Finding the pressure at which Cu3Rh (Cmme) reaches a target lattice parameter b

The task is to find the pressure at which Cu3Rh (Cmme) has a lattice parameter b of 4.3177 Å, to within 0.0030 Å. Calculations with PBEsol, performed in VASP 6.6.1, provide the answer. Runs are available at 0, 2, 4 and 6 GPa and at no other settings.

A first calculation is made at 0 GPa. The result is 4.3377 Å. The value obtained so far is too high. Since pressure usually shortens the lattice parameters, the next run uses 4 GPa, which gives 4.3009 Å. The last two runs suggest, by a linear estimate, a setting of about 2.2 GPa. The closest one available is 2 GPa, and it yields 4.3188 Å. This result lies within the tolerance of the target, and the search ends here.